**Selection of a crystal with a prescribed minimum direct gap from crystals that contain copper**

This record addresses the following question: which of 9 crystals that contain copper has a minimum direct gap of 1.942 eV, within 0.040 eV? The minimum direct gap is calculated for one candidate at a time with PBE+D3 in CP2K 2026.2. Structural relaxation was carried out separately, with PBEsol, before the properties were computed. The mean atomic mass, known for all candidates, is given in the table below.

```
candidate    structure  mean atomic mass (u)
Cu2O              R-3m                 47.70
Cu2S             Pn-3m                 53.05
KCu3S2            C2/m                 48.98
Rb2CuBiCl6       P-3m1                 65.62
Rb2CuAsCl6       P-3m1                 52.21
AlInCu2O4        P-3m1                 41.61
Cs6CuAuO2        P-6m2                109.00
Rb2CuSbCl6       P-3m1                 56.89
K3Na3Cu6As4         Cm                 54.20
```

Earlier results for crystals that contain copper show that those with a higher mean atomic mass mostly have a larger minimum direct gap. This guides the choice of the next candidate. The first candidate is Cu2S, with a minimum direct gap of 1.325 eV. Since the result is below target, Rb2CuBiCl6 is chosen for its higher mean atomic mass of 65.62 u. It gives 1.929 eV. With this result the target of 1.942 eV is met within the tolerance, and this crystal is therefore the answer.